**Screening crystals that contain aluminium for a target bulk modulus**

Which of 13 crystals that contain aluminium has a bulk modulus of 69 GPa, within 7 GPa? Calculations in UPET 0.3.1 with PET-OMat-S answer this, one candidate after another.

Earlier calculations give the volume per atom of each candidate. The table lists them.

```
candidate,structure,volume per atom (Å³)
Ta3AlRu2,P4/mmm,16.44
Al2GaIn2Sb5,R3m,32.65
Y4AlGaSb6,Pm,29.94
Al5CoNi3Ru,Amm2,12.29
YScAlN3,Cm,11.83
AlPt,CsCl type,14.76
AlGa3In2P6,Cm,22.61
TiAlO3,R3c,9.75
Al6Co3Ni2Ag,P-3m1,12.59
Al3Ga3SbP5,P3m1,22.23
ScAlBr6,R-3,28.19
Al6CoRh5,Cmmm,13.22
Al3Co3CuPt,P4mm,12.20
```

Earlier results for crystals that contain aluminium help here. In them, volume per atom and bulk modulus mostly move in opposite directions. The choice of candidate follows from this. The search begins with Ta3AlRu2, which gives 189 GPa. Since the result is too high, the next candidate has a larger volume per atom. It is ScAlBr6, whose volume per atom is 28.19 Å³. The calculation gives 24 GPa. A linear estimate from the last two results points to a volume per atom of about 24.99 Å³. The closest remaining candidate is AlGa3In2P6, with 22.61 Å³. Its result is 70 GPa. The value meets the target of 69 GPa. The search ends with this crystal.